### Choosing the biaxial strain in the (110) plane at which ScS (rock salt) attains a required in-plane stress

This section looks for the biaxial strain in the (110) plane at which the in-plane stress of ScS (rock salt) comes to -1.375 GPa (to within 0.300 GPa). The calculations use PET-OMAD-S in UPET 0.3.1. Runs are possible at -1.5, -0.75, +0.75 and +1.5 % and at no other settings.

The first run, at +0.75 %, gives 1.424 GPa.

The current value is too high. It is known that more stretching needs more tensile stress, so the appropriate next step is -0.75 %, for which the value is -1.501 GPa.

This is within the tolerance of the target, and the search is complete.

Between the runs, the value should equal -1.375 GPa exactly at about -0.685 %, by interpolation.